We want the biaxial strain in the (0001) plane at which Zn2Cd2Te3Se (R3m) has a mean nearest-neighbour distance of 2.634 Å. A deviation of up to 0.002 Å is acceptable. The calculations use PBE in Quantum ESPRESSO. Only the settings -3.6, -2.4, -1.2 and 0 % are open to us.

The starting point is 0 %. There the value is 2.655 Å.

So far the value is too high. We know that stretching a crystal usually moves its atoms apart. The search therefore moves to -2.4 %. The result is 2.635 Å. This falls within the tolerance. No further runs are needed.